We have 10 crystals that contain zirconium and want one whose minimum direct gap is 1.950 eV, give or take 0.100 eV. The minimum direct gap is calculated with the unnamed code at the r2SCAN+D3(BJ) level, one crystal at a time. The table below lists the formation energy of each candidate, taken from earlier calculations.

```
candidate              formation energy (eV/atom)
Zr2Hf3Se7S3 (P3m1)                        -1.6577
ZrGeO4 (Cmmm)                             -2.6954
ZrTiSe2S2 (P3m1)                          -1.5613
ScZrTaO6 (P4_2nm)                         -3.5599
Zr3SnO8 (Pm-3m)                           -3.1945
Zr3HfO8 (P-4m2)                           -3.7685
Zr3HfSe12 (Cm)                            -1.2322
Na2La2Zr3O10 (I4/mmm)                     -3.3496
Zr2TiSnN4Cl4 (Fmm2)                       -1.5662
ZrSiC2 (P6_3mc)                           -0.1064
```

A helpful pattern from earlier results on crystals that contain zirconium is that a higher formation energy usually comes with a smaller minimum direct gap. We follow it when choosing.

1. We begin with Zr3HfO8, which gives a minimum direct gap of 4.713 eV.
2. Since the value is too high, we look for a higher formation energy. ZrTiSe2S2 has -1.5613 eV/atom, and its result is 0.442 eV.
3. Using a linear estimate from the last two results, the target should lie at a formation energy of about -2.3406 eV/atom. The nearest candidate left is ZrGeO4, at -2.6954 eV/atom, which gives 2.014 eV.

The result is near enough to 1.950 eV, and this crystal is the one we wanted.